**Which of the crystals of space group R-3 has the density we are after?**

The search is for one of 11 crystals of space group R-3 with a density of 4.80 g/cm³, give or take 0.08 g/cm³. Each candidate is calculated in turn with PBEsol in Quantum ESPRESSO.

Here is the known mean atomic mass for each candidate:

```
candidate  mean atomic mass (u)
MgSiS3                     29.7
MgSiSe3                    57.9
VCuO3                      32.5
La3Pt2                    161.4
Al3GaSe6                   62.4
Li2NbOsS6                  48.9
MgSiO3                     20.1
CaZnC2O6                   22.5
LaY3O6                     50.2
Li2NbOsN6                  38.1
LiAsO3                     26.0
```

Previous results give us a rule of thumb for crystals of space group R-3. When their mean atomic mass is higher, their density is mostly higher too, and this guides the choice.

The first candidate is La3Pt2, with a density of 10.04 g/cm³. That is too high, so the next pick has a lower mean atomic mass: LaY3O6, at 50.2 u. It gives 5.58 g/cm³. A straight line through the last two results puts the target at a mean atomic mass of about 30.8 u. Of the crystals left, MgSiS3 comes closest, at 29.7 u, and it gives 2.80 g/cm³. On a straight line through the last two results, the target falls at a mean atomic mass of about 44.4 u. So we try Li2NbOsS6, the closest one left at 48.9 u, and get 4.76 g/cm³. That settles it: this crystal is the one we were after.